## Search among crystals that contain nitrogen for a given mean nearest-neighbour distance

The question is which of 10 crystals that contain nitrogen reaches a mean nearest-neighbour distance of 1.9631 Å, with a tolerance of 0.0200 Å. Candidates are calculated individually with PBEsol in SIESTA.

The mean atomic mass is already known for every candidate and is listed below.

```
candidate   structure  mean atomic mass (u)
InBi2N3          Immm                 95.80
Al3Sb2N          P3m1                 56.41
Fe3N           P6_322                 45.39
Y3Ga2N5          C2/m                 47.62
Al3Ga3PN5        P3m1                 32.59
TiTaNbN3         Imm2                 60.62
TiWCN            P2/m                 64.43
ScGa2In3N6         Cm                 51.08
Ge3N4          P6_3/m                 39.13
Al5InP4N2          Pm                 33.47
```

In earlier results for crystals that contain nitrogen, the mean atomic mass and the mean nearest-neighbour distance mostly rise together: a higher mean atomic mass comes with a larger mean nearest-neighbour distance. This is used to select candidates.

For the first candidate, Al3Sb2N, the mean nearest-neighbour distance comes out as 2.2889 Å. Since the value is above the target, a crystal with a lower mean atomic mass is chosen next. This is Al3Ga3PN5 (32.59 u), which gives 1.9684 Å. The value falls inside the tolerance. This is the crystal the search was for.